### Finding the share of P replaced by N at which BP (zinc blende) attains a target density

This section determines the share of P replaced by N at which BP (zinc blende) has a density of 3.22 g/cm³, to within 0.03 g/cm³, using PBEsol calculations in VASP. Only a fixed set of settings could be run, namely 0, 25, 50, 75 and 100 %.

I began at 25 %, which gave 3.11 g/cm³. Too low a value and no indication of direction led to a second run, at 50 %, which yielded 3.21 g/cm³. The run at 50 % gave 3.21 g/cm³, which meets the target of 3.22 g/cm³.